So here's the problem: for LiCl (rock salt), what biaxial strain in the (111) plane gives a minimum direct gap of 6.07 eV, to within 0.02 eV? We'll work it out with PBEsol calculations in Quantum ESPRESSO. Runs exist for 0, +1, +2 and +3 %. Those are the only settings we can pick from.

So first we try 0 %. That gives 6.35 eV. So the opening run was at the edge of the range, and it gave too high a value. There is no room to go further out, which means every remaining candidate is on one side. We take +2 % next and get 6.06 eV.

So the result falls within the tolerance, and the search is finished after two runs. If we interpolate between the runs, exactly 6.07 eV would come at about +1.93 %.